Crystals that contain zinc: looking for a chosen minimum direct gap

Among 12 crystals that contain zinc I want to find one with a minimum direct gap of 0.92 eV, within 0.09 eV. The minimum direct gap is computed with PBEsol in GPAW for one candidate after another. I should add that the structures themselves were relaxed earlier with PBE, not with the method used for these values.

Each candidate comes with a known mean atomic mass, given in this table.

| candidate | structure | mean atomic mass (u) |
|---|---|---|
| Ba4Zn2Bi2AsP | Cm | 120 |
| ZnCdTe2 | P-4m2 | 108 |
| MgZnGa4O8 | F-43m | 35 |
| Zn2SeS | Pmc2_1 | 60 |
| Mg2ZnCdO4 | Pm | 36 |
| MgZn2CdTe4 | P3m1 | 97 |
| Zn2CdTe3 | P3m1 | 104 |
| CaZn3O4 | Pm | 38 |
| MgZn3O4 | Amm2 | 36 |
| Zn3Te2S | Cm | 81 |
| Zn2SeS | Cm | 60 |
| MgSc4ZnO8 | F-43m | 28 |

Earlier results for crystals that contain zinc show that those with a higher mean atomic mass mostly have a smaller minimum direct gap. I use this to guide my choice.

Starting with MgZnGa4O8, I get 2.68 eV. That is too high, so I turn to a crystal with a higher mean atomic mass: MgZn2CdTe4, at 97 u. It gives 0.91 eV. The result for MgZn2CdTe4 is 0.91 eV, which meets the target of 0.92 eV after two runs.